Pressure as a means to set the volume per atom of MgZn3Cd2O6 (Cm)

Using VASP 6.6.1 with r2SCAN, we search for the pressure that brings the volume per atom of MgZn3Cd2O6 (Cm) to 12.544 Å³ within 0.080 Å³. The accessible settings are restricted to 0, 5, 10 and 15 GPa.

The first run, at 0 GPa, gives 13.244 Å³. Because pressure lowers the volume per atom, a value that is too high points to 5 GPa. It gives 12.777 Å³.

The last step did not go far enough. The next run, at 10 GPa, gives 12.380 Å³. Between the adjacent settings 5 GPa and 10 GPa, the result crosses the target of 12.544 Å³ without either falling within tolerance. 10 GPa is closest, with 12.380 Å³. Linear interpolation gives about 7.9 GPa.